**Selecting one of the crystals of space group Pmm2 by its minimum optical phonon frequency**

The minimum optical phonon frequency is to be calculated with PBEsol in GPAW, one crystal at a time, until one of 13 crystals of space group Pmm2 is found with a value of 66.43 cm⁻¹, within 6.00 cm⁻¹. Earlier calculations give the mean nearest-neighbour distance for every candidate, as the following table shows.

| candidate | mean nearest-neighbour distance (Å) |
|---|---|
| CdGeCS | 2.12 |
| CaMgAsI | 2.72 |
| AuAsPI | 2.56 |
| Al4As3P | 2.42 |
| SrCdAsBr | 2.82 |
| YAgSO | 2.29 |
| ZnHgTeSe | 2.57 |
| Si3GeC4 | 1.90 |
| TaNb2VN4 | 2.16 |
| Al8As7P | 2.44 |
| Al2In2Bi3P | 2.62 |
| MgHgTeSe | 2.66 |
| GeSn2C | 2.24 |

Among crystals of space group Pmm2, a larger mean nearest-neighbour distance has mostly gone together with a lower minimum optical phonon frequency in earlier results. The search uses this as a guide.

AuAsPI is calculated first, and its minimum optical phonon frequency is 24.73 cm⁻¹. The value is too low. We move to a smaller mean nearest-neighbour distance and take Al4As3P (2.42 Å), which gives 83.95 cm⁻¹. Assuming a linear relation through the last two results, the target corresponds to a mean nearest-neighbour distance of about 2.46 Å. The remaining candidate closest to this is Al8As7P, with a mean nearest-neighbour distance of 2.44 Å, and it yields 69.57 cm⁻¹. This crystal is the one that was looked for, so the search ends here.